# Selecting among crystals of space group P1 by effective electron mass

The runs below search 11 crystals of space group P1 for one with an effective electron mass of 0.560 mₑ, within 0.020 mₑ. Candidates are taken in turn, and each is calculated with GLLB-SC in GPAW 26.7.0. Structural relaxation was done in a separate, earlier step with PBEsol, and the values here were computed on the resulting structures. The following table lists the candidates together with their band gap, which earlier calculations had already provided.

```
candidate,band gap (eV)
Si2As3PO14,5.076
MgZnCd2Te2S2,2.461
HfSi4GeN8,4.342
MgZnCd2TeS3,2.808
BaPb2As2O8,5.406
SiGeSeS3,3.349
MgZnCd2Te3S,2.210
Mg4Hf2SiGeN8,4.922
Mg3ZnSi4As8,1.973
Mg4SiGeSn2N8,3.539
Mg3ZnCd2Se6,2.942
```

For crystals of space group P1, earlier results show that the band gap and the effective electron mass mostly rise together, with a larger band gap usually meaning a larger effective electron mass. This pattern guided which candidates were tried. The first candidate is Mg3ZnSi4As8, which gives 0.188 mₑ. The value falls short, so HfSi4GeN8 is calculated next, as its band gap of 4.342 eV is larger. This gives 0.506 mₑ. According to a linear estimate based on the last two results, a band gap of about 4.744 eV should meet the target. Of the remaining candidates, Mg4Hf2SiGeN8 lies closest at 4.922 eV, and the calculation returns 0.341 mₑ. Contrary to the rule of thumb, Mg4Hf2SiGeN8 took the value further from the target. The band gap evidently does not decide the outcome by itself, and the search goes on. Since the value lies below the target, the search moves to a larger band gap and takes BaPb2As2O8 (5.406 eV), which yields 0.563 mₑ. This crystal is therefore the one the search was looking for, found after four runs.